The aim here is to find the share of Sb replaced by Si for which GaInSb2 (P3m1) has a lattice parameter a of 4.491 Å, within 0.008 Å, using PBE calculations in GPAW 26.7.0. Runs are limited to 0, 5.56, 12.5 and 25 %, and no intermediate settings are available.

At 0 %, the starting point, the result is 4.520 Å. At the extreme setting used first, the value was too high. Settings on one side are therefore the only ones left, and 5.56 % was tried next. It gave 4.491 Å. With this, the target of 4.491 Å is met within the tolerance, and the search stops here.